**The longitudinal speed of sound as a criterion for choosing among crystals of three elements**

This section searches 11 crystals of three elements for a longitudinal speed of sound of 7.411 km/s, with a tolerance of 0.100 km/s. The calculations use r2SCAN in the unnamed plane-wave code and proceed candidate by candidate. For each candidate, the volume per atom is already known from previous calculations. The table below shows these values.

| candidate | structure | volume per atom (Å³) |
|---|---|---|
| Ge3Se2S | Immm | 21.3 |
| HfTiC2 | I4_1/amd | 11.4 |
| GaAlSb2 | P3m1 | 29.1 |
| Hf3InN4 | Pm-3m | 12.0 |
| ZrWN | P3m1 | 13.9 |
| AlPO4 | I-4 | 15.4 |
| Mn4Co3Pd | P4/mmm | 12.4 |
| AlCu2Pt | I-4m2 | 13.0 |
| ZnGaAu | half-Heusler | 18.4 |
| TiAlC2 | P4/mmm | 10.0 |
| LaAlGe | I4_1md | 23.6 |

Among crystals of three elements, a larger volume per atom has in earlier results mostly gone together with a lower longitudinal speed of sound. The search draws on this tendency.

1. For Ge3Se2S, the first candidate, the calculation yields 4.909 km/s.
2. Since the value is too low, the next candidate should have a smaller volume per atom. For Mn4Co3Pd (12.4 Å³), the result is 6.017 km/s.
3. The value lies below the target. A smaller volume per atom is called for, and HfTiC2, at 11.4 Å³, gives 7.372 km/s.

This meets the target of 7.411 km/s within the tolerance. The crystal sought has been found after three runs.